### Target band gap within crystals that contain germanium: candidate search

The band gap is calculated with PBE0 in VASP for one candidate at a time, until one of 12 crystals that contain germanium gives 7.27 eV within 0.20 eV. Prior to these calculations, the structures had been relaxed with PBE. The mean atomic mass, already known for each candidate, is listed below.

```
candidate,structure,mean atomic mass (u)
Ti2GeO6,C222,29.4
GeO2,P6_222,34.9
HfGe2N4,P2_1/m,54.3
SiGe3,P-4m2,61.5
Si2GeO6,C2,25.0
MgGeO3,R-3,29.0
HfSi2GeO8,P-1,36.3
ZrHf2GeO8,C222,54.1
Si7Ge,P-4m2,33.7
HfGeO4,Cmmm,52.5
SiGe,Ama2,50.4
Ti2GePbO6,I4mm,47.2
```

For crystals that contain germanium, earlier calculations indicate that the band gap is mostly smaller where the mean atomic mass is higher. Candidates are selected with this in mind.

MgGeO3 is calculated first, giving 6.14 eV. Since the value is too low, Si2GeO6 is calculated next for its lower mean atomic mass of 25.0 u. The result is 7.26 eV. The crystal sought is thus identified after two runs.